# A screen of crystals of three elements by formation energy

To find which of 10 crystals of three elements reached a formation energy of -2.055 eV/atom, within 0.070 eV/atom, candidates were calculated singly with PBE in SIESTA.

Before the search, the mean atomic mass was on hand for all candidates:

| candidate | structure | mean atomic mass (u) |
|---|---|---|
| Ag3Pd3Sn2 | Pmm2 | 110.04 |
| MgCd2O3 | Cmc2_1 | 49.52 |
| YIn3Te4 | I422 | 117.97 |
| NbCu2Ir | P4/mmm | 103.05 |
| Al4Ni3Ag | Cmmm | 48.98 |
| TaNb3P4 | Cc | 72.95 |
| MgGeO3 | C2/c | 28.99 |
| TaSnS2 | P6_3/mmc | 90.94 |
| Cr2MoO9 | Cmmm | 28.66 |
| Mg3CdF8 | Cmcm | 28.11 |

This rule held for crystals of three elements in earlier results: those with a higher mean atomic mass mostly had a higher formation energy. It shaped the order of the search. First came Al4Ni3Ag, and its formation energy turned out to be -0.474 eV/atom. Too high, and the search moved to a lower mean atomic mass, choosing Mg3CdF8 (28.11 u), which gave -3.265 eV/atom. Joining the last two results with a straight line suggested a mean atomic mass near 37.16 u. MgGeO3, at 28.99 u, was the nearest remaining choice and gave -2.040 eV/atom. With that result, the search had found its crystal after three runs.